There are 11 candidates, all of them crystals that contain lead. We want one with a longitudinal speed of sound of 2.378 km/s, accurate to 0.100 km/s. The calculations use MACE-MPA-0, run in MACE 0.3.16. The mean atomic mass of each candidate is already known. It is listed below.

```
candidate    structure  mean atomic mass (u)
BaNb2PbO6        Fm-3m                  62.6
BaZn3Pb2O6          C2                  70.3
In4SiPb            R3m                 115.8
PbBiO2        P6_3/mmc                 112.0
GeSn3Pb4            Cm                 157.2
Ge3Sn4Pb3         Imm2                 131.4
Si4Ge3Pb4C5         Pm                  76.2
Sr2RuPbO6       P4/mmm                  58.0
Ge3Sn5Pb4         P3m1                 136.7
Nb6GaPb           Pm-3                 104.3
Li2MgPb       P6_3/mmc                  61.3
```

We can use a trend found in earlier results for crystals that contain lead. In these crystals, the longitudinal speed of sound is mostly lower where the mean atomic mass is higher. That guides our choice.

The first candidate is Si4Ge3Pb4C5. Its longitudinal speed of sound comes out as 3.711 km/s. That value is too high. A higher mean atomic mass should help, so we try In4SiPb (115.8 u). The result is 2.359 km/s. That is close enough to 2.378 km/s. This crystal is our answer.